We set out to find which biaxial strain in the (0001) plane gives AlInO3 (R3c) a band gap of 2.50 eV, within 0.02 eV, by calculating with PBEsol in GPAW. The choice is limited, as the calculations can be carried out only at -2, -1, 0, +1 and +2 %.

A first calculation at 0 % comes out at 2.41 eV. This is below the target, but one run alone cannot say in which direction to move. A second run at -2 % gives 2.56 eV. A linear estimate from the last two runs points to roughly -1.2 %, so the next run is at -1 %, the nearest available, giving 2.49 eV. That lies within the tolerance, and no further runs are needed.